Target: a band gap of 1.159 eV for SiPbC2 (P-4m2), within 0.030 eV, set by share of Si replaced by Ge. Runs use HSE06@PBE in GPAW. The crystal structures were relaxed beforehand with PBE. Settings other than 0, 25, 50 and 75 % are not available.

A first run at 25 % yields 1.609 eV. Too high. One run gives no direction, so a second is made at 0 %: 1.754 eV. Wrong direction. The next run, on the other side at 75 %, gives 1.177 eV. The target 1.159 eV is met within the tolerance, which ends the search after three runs.